The thickness of a film with (110) faces that brings MnAl2Ni (P4/mmm) to the wanted net spin moment per atom

For MnAl2Ni (P4/mmm), I look for the thickness of a film with (110) faces at which the net spin moment per atom comes to 0.635 μB, within 0.009 μB, using PBEsol in VASP 6.6.1. The geometries are those relaxed with PBE, a separate step with another method. I can run the calculations at 4, 5.9, 7.9 and 9.9 Å and at no other settings.

My first run is at 7.9 Å. It gives 0.679 μB. The value is too high. With only one run I cannot tell the direction, so I try 5.9 Å next and get 0.743 μB. The last step goes the wrong way, so I try 9.9 Å, on the other side. It gives 0.639 μB. The run at 9.9 Å gives 0.639 μB, close enough to 0.635 μB. I need three runs to get there.

For reference, this table collects every run from the text above, in the order in which I ran them.

```
thickness (Å),net moment per atom (μB)
7.9,0.679
5.9,0.743
9.9,0.639
```